I look among 9 films with (111) faces for one with a net spin moment per atom of 1.81 μB within 0.05 μB, calculating each candidate in turn with r2SCAN in the unnamed code.

Earlier calculations provide the density of states near the Fermi level for each candidate, as follows.

```
candidate	crystal structure	film	DOS within 0.2 eV of the Fermi level (states/eV per atom)
Ta9Fe2(111)	–	10 Å, Fe at the surface	1.3
Ti2Co3Pt15(111)	–	11 Å, Ti at the surface	1.0
Mn4Ni4N(111)	–	8 Å, Ni at the surface	0.6
GdScPt6(111)	–	9 Å, Sc at the surface	0.9
Co(111)	fcc	8.1 Å	0.7
Ti2Al3(111)	–	12 Å, Ti at the surface	0.6
MnPt3(111)	Cu3Au type	6.8 Å	0.8
Fe2Co3Pt15(111)	–	11 Å, Fe at the surface	0.8
CoPt3(111)	–	11 Å, Co at the surface	0.8
```

Earlier results for films with (111) faces show that those with a higher density of states near the Fermi level mostly have a smaller net spin moment per atom. I used this to choose among the candidates. For Ta9Fe2(111), the first candidate, I get 0.37 μB. The last result falls short, so I turn to Co(111), whose density of states near the Fermi level of 0.7 states/eV per atom is lower. This gives 1.80 μB. It matches the target of 1.81 μB, so the search ends with this crystal.